Looking among crystals of space group P2_1 that contain germanium for a given longitudinal speed of sound

Aim: find which of 13 crystals of space group P2_1 that contain germanium reaches a longitudinal speed of sound of 5.4 km/s, give or take 0.1 km/s. Method PET-OMat-S, program UPET 0.3.1, one crystal at a time. The mean atomic mass of each candidate, known before the search:

| candidate | mean atomic mass (u) |
|---|---|
| Pt4Si3Ge | 117 |
| CoIrSiGe | 88 |
| Pd4Ge2SnPb | 112 |
| Pt2SiGe | 123 |
| FePdSiGe | 66 |
| Fe2SiGe | 53 |
| Mn2SiGe | 53 |
| Re2SiGe | 118 |
| NiRuSiGe | 65 |
| CoIrGe2 | 99 |
| PdPtSiGe | 101 |
| CoPdGe2 | 78 |
| PdMoGe2 | 87 |

I go by a trend from earlier results for crystals of space group P2_1 that contain germanium: the ones with a higher mean atomic mass mostly have a lower longitudinal speed of sound. I start with NiRuSiGe: 5.7 km/s. Too high, so next a crystal with a higher mean atomic mass: CoPdGe2, at 78 u. It gives 4.0 km/s. Linear estimate: a mean atomic mass of about 67 u. Among the remaining crystals FePdSiGe comes closest at 66 u. It gives 4.9 km/s. No match found. I made three runs in total. The data so far and the search rule suggest the crystal should have a mean atomic mass from 65 u to 66 u, but every candidate left untried falls outside that range. The closest was NiRuSiGe (5.7 km/s).